**Selection of a crystal with a specified bulk modulus from crystals that contain magnesium**

Among 11 crystals that contain magnesium, one with a bulk modulus of 22.2 GPa, within 5.0 GPa, was sought. The bulk modulus was calculated for one candidate at a time with the unnamed plane-wave code at the LDA level. From earlier calculations, the following values of formation energy are available for the candidates.

| candidate | structure | formation energy (eV/atom) |
|---|---|---|
| MgZn3Cd2Se6 | P31m | -0.69 |
| MgTe | zinc blende | -0.84 |
| MgSiO3 | R-3 | -3.13 |
| Mg4Ag3Au | Im-3m | -0.37 |
| MgZn4CdSe6 | P3m1 | -0.72 |
| Na2MgZn | P6_3/mmc | 0.10 |
| Mg2ZnCdO4 | P3m1 | -2.15 |
| Mg2ZnCd2HgTe6 | C2 | -0.48 |
| Mg4AgAu3 | Im-3m | -0.55 |
| Mg3Al4 | C2/m | 0.02 |
| MgZnIn4O8 | F-43m | -1.98 |

Earlier results for crystals that contain magnesium show that those with a higher formation energy mostly have a lower bulk modulus. This is used to guide the choice of candidates.

The search was started with Mg3Al4. Its bulk modulus was found to be 60.7 GPa. Since the last result was too high, a candidate with a higher formation energy was taken. For Na2MgZn (0.10 eV/atom), 22.7 GPa was obtained. This crystal is therefore the one that was sought, and the search is ended.